**Selecting a crystal from crystals that contain hydrogen by its volume per atom**

This search looks among 8 crystals that contain hydrogen for one whose volume per atom is 9.803 Å³ within 0.300 Å³, calculating candidates one by one with PBE+D3(BJ) in VASP 6.6.1.

The following table collects the mean atomic mass, which is known in advance for all candidates.

| candidate | mean atomic mass (u) |
|---|---|
| LiHO (P2_1/m) | 8.0 |
| InH4NF4 (I4/mcm) | 20.9 |
| TiSb2H2O6 (P-3m1) | 35.4 |
| AlHO2 (Cmc2_1) | 15.0 |
| CuH2SO5 (P-1) | 19.7 |
| CdPtH6 (R-3m) | 39.2 |
| CaScH2N (P-6m2) | 20.2 |
| CoSnH3 (Cmcm) | 36.1 |

For crystals that contain hydrogen, earlier results indicate that the volume per atom is mostly larger where the mean atomic mass is higher, and the search made use of this.

We begin with CaScH2N, which gives 18.014 Å³. To bring the result down, we choose a crystal with a lower mean atomic mass, LiHO at 8.0 u, which gives 7.059 Å³. With the result too low, the search moves to AlHO2, whose mean atomic mass of 15.0 u is higher, and obtains 7.966 Å³. To raise the result, we choose a crystal with a higher mean atomic mass, CuH2SO5 at 19.7 u, which gives 9.971 Å³. With 9.971 Å³, CuH2SO5 meets the target of 9.803 Å³, and the search ends after four runs.